**Screening crystals of three elements for a target band gap**

One candidate at a time, the band gap of 12 crystals of three elements is calculated with PBE0 in VASP until one comes to 1.3 eV within 0.2 eV. The crystal structures had been relaxed beforehand with PBE+D3(BJ). The table gives the known mean atomic mass for every candidate.

```
candidate         mean atomic mass (u)
Ga2TeSe (P-3m1)                     87
AlHO2 (Pmn2_1)                      15
W4Se3S5 (P3m1)                      94
Mo4Te5S3 (Pm)                       93
GaIn3Se4 (P3m1)                     91
MgCd2Cl6 (P-31m)                    51
ZrHfBr8 (P2)                        91
GaIn3Te4 (P3m1)                    116
ZrPtS4 (P2/m)                       69
ZrSnSe4 (P3m1)                      88
SbI3F8 (P-1)                        55
Sb2SeS2 (Pnma)                      77
```

The choice is guided by earlier results for crystals of three elements: where the mean atomic mass is higher, the band gap is mostly smaller.

A first calculation, for Mo4Te5S3, gives 1.7 eV.

As the value is above the target, W4Se3S5 is chosen next for its higher mean atomic mass of 94 u. It yields 1.7 eV.

Too high, so the search moves to a higher mean atomic mass and takes GaIn3Te4, with 116 u. The result is 1.4 eV.

This crystal is the one sought, and the search ends.